This study addressed the shear strain between [110] and [001] required for a band gap of 1.941 eV in ZnS (zinc blende), within 0.010 eV. The band gap was calculated with PBEsol using VASP 6.6.1. Only the settings 0, +2.25, +4.5 and +6.75 % were available for the calculations.

The search began at 0 %, which gave 2.087 eV. An extreme setting was used first, and its result was too high. This left settings on one side only. Of these, +2.25 % was calculated next, with a result of 2.019 eV. Drawing a straight line through the last two points gave an estimate of about +4.8 %. The nearest available setting was +4.5 %, which gave 1.938 eV. With this value within the tolerance, the search ended.